## Finding the thickness of a film with (111) faces that gives Co (fcc) a chosen quasiparticle mass enhancement

This search asks which thickness of a film with (111) faces gives Co (fcc) a quasiparticle mass enhancement of 2.447, with a tolerance of 0.010. The answer comes from a series of calculations with PBEsol+DMFT in w2dynamics. The geometry of each crystal was taken from a previous relaxation, which used PBEsol as its method. DMFT describes the paramagnet at 600 K. Only 4, 6, 8 and 10 Å are available as settings for the runs, and any answer must be chosen from among them.

We begin with a first run at 10 Å, which gives 2.338. Since the first run sat at the edge of the available settings and its value was too low, all remaining candidates lie on one side. Of these, 8 Å comes next, and it gives 2.348.

Since the direction was right but the distance too small, the next run is at 6 Å, which yields 2.453. This is close enough to 2.447 to count as a match, so no further runs are needed. In total we made three runs.